The pressure is varied until the effective hole mass of AlGa2In3P6 (Pm) equals 0.208 mₑ to within 0.004 mₑ. Each run is a calculation with PBEsol in CP2K. The crystal structures used in these calculations had previously been relaxed with r2SCAN. Runs can be carried out at 0, 1.5, 3 and 6 GPa only.

Starting at 0 GPa, the value obtained is 0.197 mₑ.

With the first run placed at the limit of the range and its value below the target, the choice of direction is fixed. The workflow proceeds to 1.5 GPa, for which the result is 0.210 mₑ.

As this lies within the tolerance, the search terminates here.